Calculations with HSEsol in VASP were run on one candidate at a time to find which of 12 single layers had an electron affinity of 2.797 eV, within 0.060 eV. These calculations started from structures that had already been relaxed with PBEsol. For each candidate, band gap was available from earlier calculations and is shown here.

```
candidate   band gap (eV)
TiS2                  0.5
InS                   2.9
Mo3Te2Se4             1.9
YCl3                  6.5
ZrS2                  1.8
CoCl2                 3.7
HfS2                  1.9
Sc2TeSe2              1.7
P                     1.4
Hf3TeSe2S3            1.2
HfSe2                 1.1
SnPHS3                2.8
```

Candidates were picked using a trend seen in earlier results for single layers, where those with a larger band gap mostly showed a smaller electron affinity.

HfS2 was calculated first and gave 4.993 eV. To bring the value down toward the target, YCl3 was taken next for its larger band gap of 6.5 eV. The result was 2.829 eV. The tolerance was met with this crystal, and the search ended.